To find the shear strain between [001] and [010] at which Pb3SeS2 (C2/m) has a band gap of 0.297 eV (within 0.010 eV), I ran a series of PBE calculations with VASP. The calculations can only be done at 0, +1.5, +3 and +4.5 %, not at values in between.

At 0 %, the first result is 0.446 eV.
The first run used the setting at the very end of the range, and its result was too high, so the search continued with the settings on the only side left, beginning with +3 %. It gave 0.293 eV.
That is within the tolerance of the target, so the search stops here.
Interpolated from the runs, exactly 0.297 eV corresponds to around +2.92 %.